Calculations with RPBE in VASP were run for TiB2 (P6/mmm) to find the biaxial strain in the (0001) plane giving a density of 4.724 g/cm³, within 0.020 g/cm³. Calculations were possible only at -4.5, -3, -1.5 and 0 %, so the search was restricted to these settings.

The first run, at 0 %, gave 4.408 g/cm³. The next setting followed from physics: stretching a crystal usually lowers its density. As the value was too low, we ran -1.5 %, which gave 4.512 g/cm³.

A linear estimate from the last two runs put the target at about -4.6 %, so we ran at -4.5 %, the closest setting available. It gave 4.734 g/cm³. This met the requirement, and no further runs were made.